We search for the pressure that brings the band gap of MgTe (wurtzite) to 2.49 eV ± 0.02 eV, using PBEsol in VASP. No settings other than 0, 1, 2, 3 and 4 GPa can be run.

The first run, at 0 GPa, gives 2.39 eV. At the end of the range, the first run fell short of the target. That leaves the settings on one side only. With 1 GPa, the result is 2.50 eV. This is within the tolerance, so the search ends after two runs.